There are 12 crystals of space group Pmm2 to choose from. We want a mean nearest-neighbour distance of 2.5199 Å, with a tolerance of 0.0100 Å. VASP computes one candidate at a time with PBEsol. Below, each candidate appears with its known mean atomic mass.

```
candidate    mean atomic mass (u)
V2O5                        25.98
Cd4TeSe2S                   95.91
Ti3NbSi8                    38.43
ZrTi2NbSi8                  42.05
TiIr4RuW2                  160.69
MgNbPBr                     57.02
MgZnTeSe                    74.06
Fe2PdPt                    103.30
CoNiRu2                     79.94
PdPtS2                      91.41
Ni3Cu3Si2                   52.86
TaAl3Co6Ni2                 61.07
```

The choice rests on earlier results for crystals of space group Pmm2. There, a higher mean atomic mass mostly comes with a larger mean nearest-neighbour distance.

Cd4TeSe2S is calculated first. Its mean nearest-neighbour distance is 2.6273 Å. Too high. The next candidate needs a lower mean atomic mass. We take CoNiRu2, at 79.94 u. The result is 2.5149 Å. This crystal meets the target of 2.5199 Å. The search stops here.